### Screening crystals that contain palladium for a given Fermi velocity

Among 11 crystals that contain palladium, which reaches a Fermi velocity of 10.0 ×10⁵ m/s to within 0.2 ×10⁵ m/s? Calculations with Elk 10.4.9 at the LDA level, one crystal at a time, decide it. These calculations use structures relaxed with r2SCAN.

Candidates and their mean atomic mass, known beforehand:

```
candidate  structure  mean atomic mass (u)
LuPd2Sn      Heusler                126.63
LiPd2Pb      Heusler                106.75
CuPd2Sn       P4/mmm                 98.77
PdSe       NiAs type                 92.70
ScPd2Sn      Heusler                 94.13
LiPd2Ge      Heusler                 73.10
Zn2CuPd       P4/mmm                 75.18
AlPd       CsCl type                 66.70
TiPd2Sn      Heusler                 94.85
LiPd2Si      Heusler                 61.97
LiGa2Pd      Heusler                 63.20
```

Among crystals that contain palladium, a higher mean atomic mass has mostly gone with a lower Fermi velocity in earlier results. The choice follows this.

1. Starting with TiPd2Sn, the Fermi velocity comes out as 3.4 ×10⁵ m/s.
2. Since the value is too low, we pick LiGa2Pd with its lower mean atomic mass (63.20 u) and obtain 10.2 ×10⁵ m/s.

That matches 10.0 ×10⁵ m/s within tolerance, and this crystal is the one looked for, found after two runs.